Calculations with LDA in the unnamed plane-wave code are made for one candidate after another, to find which of 10 crystals of space group R-3m has a volume per atom of 28.89 Å³ within 0.80 Å³.

Known values of the mean atomic mass for the candidates are as follows.

| candidate | mean atomic mass (u) |
|---|---|
| CdAg | 110.1 |
| Ti2HC | 27.2 |
| Ti8C5 | 34.1 |
| GaGeTe | 90.0 |
| NaHF2 | 15.5 |
| Sb | 121.8 |
| Bi | 209.0 |
| MnO | 35.5 |
| MoS2 | 53.4 |
| Cs2NaAlF6 | 43.0 |

For crystals of space group R-3m, previous results indicate that the volume per atom is mostly larger where the mean atomic mass is higher. Candidates are chosen accordingly.

1. First, GaGeTe is calculated, giving 26.51 Å³.
2. The result falls short of the target, so the search turns to a higher mean atomic mass. With CdAg, whose mean atomic mass is 110.1 u, the value is 17.41 Å³.
3. The result for CdAg does not follow the rule of thumb and lies further from the target. Factors other than the mean atomic mass must matter, so the search is continued. As the value is below the target, Bi is tried next, having a higher mean atomic mass (209.0 u). It yields 33.51 Å³.
4. The result exceeds the target, so the search turns to a lower mean atomic mass. With Sb, whose mean atomic mass is 121.8 u, the value is 29.24 Å³.

With the target at 28.89 Å³, this result is close enough, and the search concludes with this crystal.